A step-by-step screen of crystals that contain hafnium for a wanted band gap

The task is to pick out, from 11 crystals that contain hafnium, one that has a band gap of 5.247 eV within 0.200 eV. We calculate the band gap for a single candidate at a time with PBE, run in CP2K 2026.2. It is important to know that the atomic positions and cell shapes came from an earlier relaxation with r2SCAN. The table below gives the mean atomic mass of each candidate, a value we already know before the search begins.

| candidate | structure | mean atomic mass (u) |
|---|---|---|
| Zr2HfN2 | P2/m | 78 |
| BaSrHf2O6 | P4/mmm | 68 |
| Zr5HfN4 | Pm | 69 |
| HfTa2V2C5 | Immm | 70 |
| ZrHf3O8 | Cmmm | 63 |
| ZrHf2Pb3O9 | P4/mmm | 81 |
| HfGeO4 | P6_3mc | 53 |
| HfAl2O5 | Cmcm | 39 |
| Hf5TaCN5 | P3m1 | 96 |
| Zr3HfSe8 | Amm2 | 90 |
| Ba3HfTi2O9 | P-3m1 | 55 |

For crystals that contain hafnium, earlier results suggest that a higher mean atomic mass usually goes together with a smaller band gap. This gives us a useful hint about which candidate to try next.

Our first choice is Zr3HfSe8. Its band gap turns out to be 0.355 eV. To bring the value up toward the target, we pick a crystal with a lower mean atomic mass, namely Ba3HfTi2O9 with 55 u. It yields 2.095 eV. This is too low, so we next try a crystal with a lower mean atomic mass: HfAl2O5, whose mean atomic mass is 39 u. It gives 5.309 eV. So this is the crystal we were looking for, with a result close enough to 5.247 eV. The search took three runs.